Setting the volume per atom of NbMoN2 (P-3m1) by varying the pressure

The pressure at which the volume per atom of NbMoN2 (P-3m1) reaches 10.24 Å³, within 0.02 Å³, is sought by calculations with r2SCAN in VASP 6.6.1. No settings other than 0, 5, 10 and 15 GPa were considered in the runs.

Starting at 0 GPa, a value of 10.40 Å³ is obtained. The result is too high, and pressure lowers the volume per atom. The next setting is therefore 10 GPa, for which 10.12 Å³ is obtained. Linear estimation from the last two results gives about 5.7 GPa. At 5 GPa, the nearest setting available, 10.25 Å³ is obtained. This result lies within the tolerance, so no further runs are made.

For reference, the runs are collected below in chronological order.

| pressure (GPa) | volume per atom (Å³) |
|---|---|
| 0 | 10.40 |
| 10 | 10.12 |
| 5 | 10.25 |